This part of the data set records a search for the pressure that brings the lattice parameter c of AlB2N3 (Cm) to 7.36 Å, to within 0.01 Å, using calculations with rev-vdW-DF2 in VASP 6.6.1. Calculations in this data set can be run only at 0, 1.5, 3 and 4.5 GPa, and no intermediate settings are available.

The first run, at 0 GPa, gives 7.44 Å. The result up to here was too high. Given that pressure usually shortens the lattice parameters, the appropriate next setting was 3 GPa, and it gave 7.36 Å. That result lies close enough to the target of 7.36 Å, and no further runs were needed.